Among 8 crystals of space group Cmcm, I wanted to find one with a band gap of 0.78 eV, allowing 0.08 eV. Rather than calculating all of them, I computed the band gap with optB88-vdW in CP2K 2026.2 for one candidate after another. I begin with the formation energy of the candidates, known from earlier calculations and given in the table below.

| candidate | formation energy (eV/atom) |
|---|---|
| CsLuCdSe3 | −1.40 |
| CsLuCdTe3 | −1.11 |
| HgPdSi2 | 0.12 |
| SrCaZnN2 | −0.86 |
| CsLuCdS3 | −1.63 |
| NaPdSi2 | −0.15 |
| TiGe2 | −0.31 |
| Au2PbSb2 | 0.24 |

My choice is guided by earlier results for crystals of space group Cmcm, in which those with a higher formation energy mostly show a smaller band gap.

I began with NaPdSi2, for which the band gap comes out as 0.00 eV.

As the value is too low, I went on to SrCaZnN2, whose formation energy of −0.86 eV/atom is lower. The calculation gives 0.81 eV.

The search is over: this is the crystal that meets the target of 0.78 eV.